The question here is at which share of S replaced by Se the maximum zone-centre vibration frequency of Tl3AsS3 (R3m) reaches 234 cm⁻¹, within 5 cm⁻¹. We answer it with PBE calculations in the unnamed code. Runs can be done at 0, 33.3, 66.7 and 100 %, but not at any setting in between or beyond.

At 66.7 %, the first result is 326 cm⁻¹. Since the result is too high and the direction is not yet known, we make a second run at 100 %. The result is 231 cm⁻¹. That meets the target of 234 cm⁻¹. The search is complete after two runs. Between the runs, an interpolated estimate for exactly 234 cm⁻¹ is about 98.9 %.